**Search over biaxial strain in the (001) plane for a chosen maximum atomic spin moment of Mn5Fe5Si2B4 (Cm)**

At which biaxial strain in the (001) plane does the maximum atomic spin moment of Mn5Fe5Si2B4 (Cm) reach 1.52 μB, within 0.02 μB? I answer this with PBEsol calculations in the unnamed plane-wave code. Calculations can be run at -3, -2, -1 and 0 %, but not at values in between or beyond these.

My first run is at 0 % and gives 1.89 μB.

Because the first run, at the end of the range, gave a value that was too high, I could only move in one direction. I chose -1 % and obtained 1.79 μB.

Drawing a straight line through the last two points, I expect the target at about -3.7 %. The run at -3 %, the nearest setting, gives 1.51 μB.

With that, the target is met and no further runs are needed.

The following table gives the complete sequence of runs, in the order I ran them.

```
strain (%)  max. spin moment of an atom (μB)
0                                       1.89
-1                                      1.79
-3                                      1.51
```